At which biaxial strain in the (001) plane does the band gap of SiGeSn2O8 (P2/m) come to 1.27 eV, within 0.02 eV? Calculations with PBEsol, performed in VASP 6.6.1, are used to answer this. Only the following settings can be evaluated: 0, +1.5, +3 and +4.5 %.

At 0 %, the initial run gives 1.43 eV. The opening run was placed at the end of the range and returned a value above the target. This leaves candidate settings on one side only. The run at +1.5 % follows and yields 1.28 eV. This meets the tolerance, and the search is complete after two runs.